### Finding the share of Te replaced by S that gives MoTe2 (P6_3/mmc) the wanted mean nearest-neighbour distance

I looked for the share of Te replaced by S that brings the mean nearest-neighbour distance of MoTe2 (P6_3/mmc) to 2.49 Å, within 0.01 Å, using rVV10 in the unnamed plane-wave code. Runs are limited to 0, 37.5, 62.5, 87.5 and 100 %, and no other settings are available.

At 37.5 %, the first calculation comes out at 2.57 Å. The value is above the target, but a single run doesn't show the direction. A second run at 0 % gives 2.77 Å. A straight line through the last two runs hits the target at about 52 %. The nearest setting available is 62.5 %, which gives 2.51 Å. That moved the right way but not far enough, so the next run is further on, at 87.5 %. It gives 2.46 Å. That's where the search stops, with no setting inside the tolerance. The target, 2.49 Å, lies between what 62.5 % and 87.5 % give, and those two are neighbours. 62.5 % is the closer of the pair at 2.51 Å, and linear interpolation puts the crossing near 72 %.